**Matching a given lattice parameter c among crystals of the WC type that contain molybdenum**

The lattice parameter c of 8 crystals of the WC type that contain molybdenum is calculated one candidate at a time, with PBE in CP2K, until one comes within 0.05 Å of 4.52 Å. The mean atomic mass of each candidate is already known and is listed below.

```
candidate  mean atomic mass (u)
AgMo                        102
CoMo                         77
MoP                          63
IrMo                        144
RhMo                         99
RuMo                         99
MoN                          55
PtMo                        146
```

Earlier results for crystals of the WC type that contain molybdenum show that a higher mean atomic mass mostly goes with a larger lattice parameter c. This tendency guided the choice of candidates.

MoP is calculated first and gives 3.19 Å. Since the result is too low, PtMo is chosen next for its higher mean atomic mass of 146 u. Its calculated value is 4.54 Å. Its value lies within the tolerance, and it is thus the crystal sought.